### Screening of crystals of three elements for a target longitudinal speed of sound

Which of 11 crystals of three elements has a longitudinal speed of sound of 8.93 km/s, within 0.20 km/s, is examined here with PBEsol in VASP, the longitudinal speed of sound being calculated for one candidate at a time. Each candidate's mean atomic mass, already known, is given in the table below.

| candidate | structure | mean atomic mass (u) |
|---|---|---|
| ScAlNi2 | Heusler | 47.3 |
| AlCuAg | half-Heusler | 66.1 |
| Sr4Te3Se | Pm-3m | 101.5 |
| NbCo2Pt | P4/mmm | 101.5 |
| Li2InPb | Heusler | 84.0 |
| Bi4Te2Se | R-3m | 167.2 |
| Ti2N2O | Cc | 27.9 |
| NiSbS | P2_13 | 70.8 |
| Zr3HfO8 | I-42m | 48.3 |
| GaBN2 | R3m | 27.1 |
| Si4Ge3C | P-43m | 42.8 |

Earlier results indicate that, within crystals of three elements, the longitudinal speed of sound mostly falls as the mean atomic mass rises: those with a higher mean atomic mass have a lower longitudinal speed of sound. The search was directed on this basis.

1. Calculation of Bi4Te2Se as the first candidate yields 2.89 km/s.
2. To raise the result, a crystal with a lower mean atomic mass is selected: ScAlNi2 (47.3 u). Its calculation yields 6.25 km/s.
3. The value is too low, and GaBN2, having a lower mean atomic mass of 27.1 u, is therefore examined. It gives 8.98 km/s.

This crystal meets the target within the tolerance and is thus the one being looked for.